This search goes through 8 crystals that contain sodium to find a formation energy of -2.16 eV/atom within 0.07 eV/atom. The calculations use MACE-MPA-0 in MACE, one candidate at a time. We list the volume per atom of the candidates in the table below. The values are taken from earlier calculations.

```json
[
  {"candidate": "BaNaNbSnO6 (F-43m)", "volume per atom (Å³)": 13.7},
  {"candidate": "KNaO (half-Heusler)", "volume per atom (Å³)": 19.1},
  {"candidate": "Na2GeTeO6 (R3)", "volume per atom (Å³)": 12.5},
  {"candidate": "NaBiO2 (I4_1/amd)", "volume per atom (Å³)": 15.3},
  {"candidate": "NaZnP2HO7 (P-1)", "volume per atom (Å³)": 11.4},
  {"candidate": "RbNa2BO3 (Pmmn)", "volume per atom (Å³)": 14.3},
  {"candidate": "Na2InSn (P6_3/mmc)", "volume per atom (Å³)": 29.5},
  {"candidate": "Na6GeSe (P-6m2)", "volume per atom (Å³)": 27.1}
]
```

For crystals that contain sodium, earlier results link the volume per atom to the formation energy. Those with a larger volume per atom mostly have a higher formation energy. The search makes use of this trend.

Starting with KNaO, the result is -1.14 eV/atom. Too high a result calls for a smaller volume per atom. The candidate NaZnP2HO7, at 11.4 Å³, gives -2.14 eV/atom. The result agrees with the target of -2.16 eV/atom within the tolerance. This crystal is the one looked for.